Searching crystals of space group Cc for a chosen band gap

Which of these 11 crystals of space group Cc reaches a band gap of 1.462 eV? A miss of up to 0.100 eV is allowed. We compute the band gap of one candidate after another, using TPSS in VASP. The structures were relaxed beforehand with r2SCAN.

The mean atomic mass is already known for every candidate. It is listed below.

```
candidate  mean atomic mass (u)
GaAl3N4                    25.8
WSnO5                      54.6
YNbCd2O6                   50.3
WMoN2                      77.0
YMg2NbO6                   32.6
YNbZn2O6                   40.9
Ca2YNbO6                   35.8
Mg2SiGeO6                  24.5
Al3GaSb4                   79.7
YNbMn2O6                   38.8
Al3GaP4                    34.3
```

Earlier results for crystals of space group Cc show a pattern. Those with a higher mean atomic mass mostly have a smaller band gap. This guides our choice.

Start with YNbMn2O6. The calculated band gap is 1.081 eV.

The result is below the target. We move to YMg2NbO6, with a lower mean atomic mass of 32.6 u. Its result is 3.570 eV.

The last two results, joined by a straight line, point to a mean atomic mass of roughly 37.9 u. Next: Ca2YNbO6 (35.8 u), result 3.530 eV.

The search ends here without a match. The results so far and the rule behind the search suggest that the wanted crystal should have a mean atomic mass between 35.8 u and 38.8 u. None of the untried candidates falls in that range. The closest result was that of YNbMn2O6, at 1.081 eV.